Which of 9 crystals of space group P-4m2 has a band gap of 2.17 eV, within 0.09 eV? The band gap is calculated with HISS in the unnamed plane-wave code, one candidate at a time.

Earlier calculations provide the mean nearest-neighbour distance listed below for each candidate.

```json
[
  {"candidate": "In2BiSb", "mean nearest-neighbour distance (Å)": 2.845},
  {"candidate": "In2Au2SnSb", "mean nearest-neighbour distance (Å)": 2.872},
  {"candidate": "In2Cu2SnSb", "mean nearest-neighbour distance (Å)": 2.769},
  {"candidate": "Al2AsP", "mean nearest-neighbour distance (Å)": 2.393},
  {"candidate": "In2Ag2SnSb", "mean nearest-neighbour distance (Å)": 2.896},
  {"candidate": "MgHgTe2", "mean nearest-neighbour distance (Å)": 2.799},
  {"candidate": "B2AsP", "mean nearest-neighbour distance (Å)": 1.989},
  {"candidate": "SiGe2Sn", "mean nearest-neighbour distance (Å)": 2.472},
  {"candidate": "Cd2SeO", "mean nearest-neighbour distance (Å)": 2.370}
]
```

The choice is guided by earlier results for crystals of space group P-4m2: a larger mean nearest-neighbour distance usually comes with a smaller band gap. The first candidate is MgHgTe2, with a band gap of 1.71 eV. The result lies below the target, so In2Cu2SnSb is tried next, as its mean nearest-neighbour distance is smaller (2.769 Å). It gives 0.00 eV. The rule of thumb fails for In2Cu2SnSb, whose result lies further from the target. The mean nearest-neighbour distance is not the only factor. With the result below the target, we continue with B2AsP, whose mean nearest-neighbour distance is smaller at 1.989 Å. It gives 2.15 eV. That is close enough to the target, and this crystal is the one looked for.